The task is to pick from 13 crystals of three elements one whose minimum direct gap is 3.805 eV, to within 0.100 eV. I run r2SCAN+rVV10 calculations in VASP for one candidate after another. The structures used here had already been relaxed with PBEsol.

For every candidate the mean atomic mass is known beforehand:

```
candidate  structure  mean atomic mass (u)
Ga3In2N5         R3m                 50.88
LuAl3C3     P6_3/mmc                 41.71
MgSO4           Cmcm                 20.06
Ce2SnO6        P-3m1                 54.99
HfMoO5          I4mm                 50.63
KAsS2           R-3m                 44.53
Tl3SbTe3         R3m                159.67
ZrSiO4      P2_12_12                 30.55
NaReO4        I4_1/a                 45.53
Al5GaAs6        Pmm2                 54.51
HgCdTe2         P3m1                142.05
CdZnS2          P3m1                 60.48
Ag2IBr           R3m                105.64
```

In earlier results for crystals of three elements, the minimum direct gap is mostly smaller when the mean atomic mass is higher. This tells me which candidate to try.

For Ce2SnO6, my first candidate, I obtain 1.885 eV.

The value is too low, so the next candidate is MgSO4, with a lower mean atomic mass of 20.06 u. It yields 6.425 eV.

A linear estimate from the last two results gives a mean atomic mass of about 40.22 u. The closest remaining candidate is LuAl3C3 (41.71 u), which yields 1.620 eV.

The straight line through the last two results crosses the target at a mean atomic mass of about 31.86 u. I therefore calculate ZrSiO4 (30.55 u), which gives 3.769 eV.

The result for ZrSiO4, 3.769 eV, reaches the target of 3.805 eV after four runs in total.